**Finding a crystal with a chosen formation energy among crystals of space group Cmce**

Which of 11 crystals of space group Cmce had a formation energy of −2.21 eV/atom, within 0.09 eV/atom? To find out, we calculated the formation energy of one candidate at a time, using r2SCAN in GPAW 26.7.0.

The table below lists the mean atomic mass of each candidate, which was already known before the search.

```
candidate  mean atomic mass (u)
Ca2RhO4                      35
CoGe2                        68
PdGe2                        84
WBi2O6                       78
Ag2Se                        98
Ca2IrO4                      48
NiGe2                        68
Ca2RuO4                      35
PtGe2                       113
Ag2Te                       114
Y2WO6                        51
```

Our choice was guided by earlier results for crystals of space group Cmce. In those, a higher mean atomic mass had mostly come with a higher formation energy.

As the first candidate we took PtGe2. The result was −0.24 eV/atom. The last value was too high, so we looked for a lower mean atomic mass. With 68 u, NiGe2 fit, and it gave −0.10 eV/atom. The result for NiGe2 moved away from the target, against the rule of thumb. So the mean atomic mass was not all that mattered. We continued the search. We were above the target. Following the rule of thumb, we tried Ca2RhO4, whose mean atomic mass of 35 u is lower. The result was −2.19 eV/atom. This was the crystal we had been looking for, so the search stopped here.